Here the goal is a uniaxial stress of 2.6 GPa for AlGa2InO6 (R3), within 0.5 GPa, and the setting to vary is strain along [0001] under uniaxial stress. All runs use PBE in SIESTA. The available runs are at -2, -1, +1 and +2 %, and computing at any other setting was not possible.

At +2 %, the first calculation comes out at 4.8 GPa. So far the result is too high, and more stretching needs more tensile stress. That points to -1 %, and running it gave -2.3 GPa.

Drawing a straight line through the last two points puts the target near +1.1 %. At +1 %, the closest setting available, the result is 2.5 GPa. That is within tolerance of the target, so the search stops here.